Searching among crystals that contain antimony for a crystal with a chosen transverse speed of sound

Among 14 crystals that contain antimony, one with a transverse speed of sound of 2.753 km/s within 0.090 km/s is sought. The calculations use PET-OMAD-S in UPET, one candidate at a time.

Each candidate's mean nearest-neighbour distance, taken from earlier calculations, appears in the following table.

\begin{tabular}{lrr}
\hline
candidate & structure & mean nearest-neighbour distance (Å) \\
\hline
Ta5SbAs3 & Cm & 2.6561 \\
AlB2SbP2 & I-4m2 & 2.1235 \\
In7Au4Sb & Amm2 & 2.8239 \\
NaSbO3 & R-3 & 2.0657 \\
Ga3SbP2 & I-4m2 & 2.4192 \\
LuYPt2Sb2 & P-4m2 & 2.8069 \\
In4BSb4As & R3m & 2.6044 \\
GaAlSb2 & Pmc2\_1 & 2.6469 \\
In3BSb2As2 & Amm2 & 2.4516 \\
GaIn3SbAs3 & Pm & 2.5831 \\
Hg2BiSbAs2 & Pc & 2.8271 \\
Ga4Sb3P & Pmm2 & 2.5060 \\
Al4Sb2AsP & Pmm2 & 2.4850 \\
B6Sb5As & Cm & 2.1789 \\
\hline
\end{tabular}

For crystals that contain antimony, earlier results indicate that transverse speed of sound mostly falls where mean nearest-neighbour distance is larger. The search uses this to pick candidates. For the first candidate, GaAlSb2, the transverse speed of sound comes out at 2.327 km/s. Too low. Next is Ga4Sb3P, whose mean nearest-neighbour distance of 2.5060 Å is smaller, with a result of 2.345 km/s. Since the result is too low, In3BSb2As2 is chosen next for its smaller mean nearest-neighbour distance of 2.4516 Å, and it gives 1.950 km/s. Contrary to the rule of thumb, the value for In3BSb2As2 lies further off, so mean nearest-neighbour distance does not settle everything. The search goes on from here. Since the result is too low, B6Sb5As is chosen next for its smaller mean nearest-neighbour distance of 2.1789 Å, and it gives 3.433 km/s. Since the result is above the target, Ga3SbP2 is chosen next for its larger mean nearest-neighbour distance of 2.4192 Å. Its result is 2.732 km/s. Here the result is within the tolerance around the target 2.753 km/s, so this is the crystal sought.